Problem: find a crystal among 10 crystals that contain niobium with a volume per atom of 10.17 Å³, within 0.20 Å³. Method: calculate the volume per atom with WC in Quantum ESPRESSO, candidate by candidate.

Below, each candidate is listed with its mean atomic mass, which is known beforehand.

| candidate | mean atomic mass (u) |
|---|---|
| NbGa3 (I4/mmm) | 76 |
| NbCoO4 (Cmmm) | 36 |
| TiNbAl2Ru4 (P4/mmm) | 75 |
| TaNbC2 (P-6) | 74 |
| TaNbN (P4/nmm) | 96 |
| ZrNbN2 (P4/mmm) | 53 |
| NbAs (I4_1md) | 84 |
| Rb2TaNbO6 (Fm-3m) | 54 |
| KNbO3 (R3m) | 36 |
| TiNbC2 (P4/mmm) | 41 |

Among crystals that contain niobium, a higher mean atomic mass mostly goes with a larger volume per atom, according to earlier results. We use this to choose the next candidate. The search starts with NbAs, which gives 17.32 Å³. Too high. A lower mean atomic mass should help, so the next candidate is NbCoO4, with a mean atomic mass of 36 u. It gives 10.10 Å³. No further crystals need to be checked, since this one is within the tolerance of the target.